Searching crystals of space group I4/mmm for a chosen shear modulus

We look for a crystal with a shear modulus of 64.59 GPa within 4.00 GPa among 8 crystals of space group I4/mmm. Each candidate gets its own PET-OMAD-S calculation in UPET.

The table below lists the mean nearest-neighbour distance for each candidate, taken from earlier calculations.

| candidate | mean nearest-neighbour distance (Å) |
|---|---|
| TaNb2C3 | 2.2098 |
| LuAu2 | 2.9428 |
| Sn4Pb4TeSe3S4 | 2.9615 |
| Sc3InN4 | 2.2261 |
| YSc2N3 | 2.2110 |
| Al3InN4 | 2.0454 |
| Hf3Pt4 | 2.7291 |
| Be2Pd3 | 2.3757 |

Earlier results on crystals of space group I4/mmm guide the search. In that group, crystals whose mean nearest-neighbour distance is larger mostly have a lower shear modulus.

First we compute Sn4Pb4TeSe3S4 and find a shear modulus of 23.62 GPa.

We need a smaller mean nearest-neighbour distance and take LuAu2, with 2.9428 Å. It returns 41.81 GPa.

Too low, so we turn to a smaller mean nearest-neighbour distance and pick Hf3Pt4 (2.7291 Å). The result is 64.82 GPa.

The result satisfies the target 64.59 GPa, so the search ends here. It takes three runs.